I looked for the pressure at which La2AlAs3 (P-6m2) has a density of 5.921 g/cm³, allowing 0.009 g/cm³ either way, using PET-OMAD-S in UPET. The calculations can only be carried out at 0, 0.5, 1, 1.5 and 2 GPa, so the answer is limited to these settings.

At 0.5 GPa, the first calculation gave 5.797 g/cm³. With the result too low, I relied on the fact that pressure raises the density. That points towards 1 GPa, which gave 5.841 g/cm³. A linear estimate based on the last two runs gives about 1.91 GPa, so I took the nearest available setting, 2 GPa. It gave 5.927 g/cm³. As this is within the tolerance, no further runs were needed. The search took three runs in total.